Goal: a volume per atom of 10.31 Å³ (tolerance 0.03 Å³) for HfVN2 (P-6m2), by adjusting the biaxial strain in the (0001) plane. Method: PET-OMat-S in UPET. Only the settings -1.2, 0, +1.2 and +2.4 % are open to me for calculations.

I began with a run at 0 %, which gave 10.12 Å³.

The last value was too low. Because stretching a crystal usually gives it more volume, I chose +2.4 % for the next run, and it gave 10.46 Å³.

A straight line through the last two runs reaches the target at about +1.3 %. The nearest available setting is +1.2 %, which gave 10.29 Å³.

The result lies within the tolerance of the target, so no further runs are needed.

For reference, I collect every run from this section below, in the order they were carried out.

| strain (%) | volume per atom (Å³) |
|---|---|
| 0 | 10.12 |
| 2.4 | 10.46 |
| 1.2 | 10.29 |